Task: find the pressure at which the band gap of GaPO4 (P3_121) reaches 4.951 eV, within 0.010 eV. Calculations with LDA in Quantum ESPRESSO answer this. At 0, 4, 8 and 16 GPa a run is possible, and at no other setting.

Run one: 0 GPa, giving 4.723 eV. Already at an end of the range, the first run gave a value that is too low. That leaves settings on one side only. Next is 4 GPa, which gives 4.872 eV. By a linear estimate, the target lies near 6.1 GPa. The next run uses the nearest setting, 8 GPa, and returns 4.951 eV. That is within the tolerance of the target, so the search ends.